At what share of Al replaced by Ga does AlCuO2 (P6_3/mmc) have a mean nearest-neighbour distance of 1.880 Å, within 0.001 Å? Calculations with r2SCAN in VASP answer this. Runs exist for 0, 25, 50, 75 and 100 % only.

At 0 %, the starting point, the result is 1.875 Å. Too low a value at the very first setting, which lies at one end of the range, leaves settings on one side only. Of these, 25 % is tried next and gives 1.878 Å. Drawing a straight line through the two latest results puts the target near 42 %. At 50 %, the nearest setting, the result is 1.880 Å. The search is complete after three runs, since the result lies within the tolerance.

The table below gives every run in the sequence in which it was performed.

| share replaced (%) | mean nearest-neighbour distance (Å) |
|---|---|
| 0 | 1.875 |
| 25 | 1.878 |
| 50 | 1.880 |